# Matching a required Fermi velocity within a set of crystals that contain tin

Calculations with rSCAN in VASP were run one candidate at a time to find which of 10 crystals that contain tin gives a Fermi velocity of 5.219 ×10⁵ m/s within 0.200 ×10⁵ m/s. Before these calculations, all structures were relaxed with PBE. The table below gives the known mean atomic mass for every candidate.

| candidate | structure | mean atomic mass (u) |
|---|---|---|
| ZnCoNiSn | P4mm | 75 |
| ZnSnTe2 | P4/mmm | 110 |
| InCuPtSn | F-43m | 123 |
| CuAuPtSn | F-43m | 144 |
| ZnFeNiSn | P4mm | 75 |
| MnZnNiSn | P4mm | 74 |
| ZnNiRuSn | P4mm | 86 |
| IrSn | NiAs type | 155 |
| ZnSnSe2 | P4/mmm | 86 |
| CuAgPtSn | F-43m | 121 |

For crystals that contain tin, earlier results indicated that the Fermi velocity was mostly higher where the mean atomic mass was higher. The search made use of this.

InCuPtSn was calculated first. Its Fermi velocity came out at 7.733 ×10⁵ m/s. With the result too high, the search moved to a lower mean atomic mass: ZnNiRuSn (86 u), which gave 5.419 ×10⁵ m/s. The requirement was met, and no further crystals were examined.